At which biaxial strain in the (0001) plane does the strain normal to the plane of TaCrSe2S2 (P3m1) equal 0.630 %, within 0.060 %? The question is answered by rev-vdW-DF2 calculations in Quantum ESPRESSO 7.5. Results may be obtained at -1.5, -0.75, +0.75 and +1.5 %, but not at intermediate or other settings.

At −0.75 %, the first run yields 0.377 %.

At this stage the result was too low. It is known that a crystal that is stretched in a plane usually gets thinner across it. Accordingly, the search moved to −1.5 %, where the calculated value was 0.617 %.

This satisfies the tolerance. In total the search comprised two runs.